A target effective hole mass among crystals that contain iodine

The question is which of 11 crystals that contain iodine has an effective hole mass of 0.62 mₑ, within 0.04 mₑ. I calculated the effective hole mass with PBEsol in VASP 6.6.1, one candidate at a time.

These are the minimum direct gap values from earlier calculations, one per candidate:

| candidate | structure | minimum direct gap (eV) |
|---|---|---|
| Cs3I2Br | C2/m | 3.9 |
| Cs2SeI3Br3 | R3m | 1.3 |
| Cu4I3Cl | Cm | 0.8 |
| Cs2IBr | P4/mmm | 4.0 |
| RbCaI3 | Pnma | 3.4 |
| KICl2 | R-3m | 2.4 |
| Cs2Pb2IBr2Cl3 | Pmm2 | 1.5 |
| BaI2 | Pnma | 3.1 |
| Hg2IBr | I4mm | 2.1 |
| Li2SnPbI6 | P4/mmm | 0.5 |
| Tl2SnPbI6 | P4/mmm | 0.4 |

Earlier results for crystals that contain iodine show that a larger minimum direct gap mostly goes with a larger effective hole mass, so that's a useful guide for picking the next candidate.

1. The first calculation is for RbCaI3. It gives 0.73 mₑ.
2. Since the result is above the target, I picked a crystal with a smaller minimum direct gap, BaI2 with 3.1 eV, and got 0.85 mₑ.
3. BaI2 went in the opposite direction to what the minimum direct gap suggested, so the minimum direct gap is only a rough guide. Since the result is above the target, I picked a crystal with a smaller minimum direct gap, Hg2IBr with 2.1 eV, and got 0.61 mₑ.

It's within the tolerance, so this is the one. Total: three runs.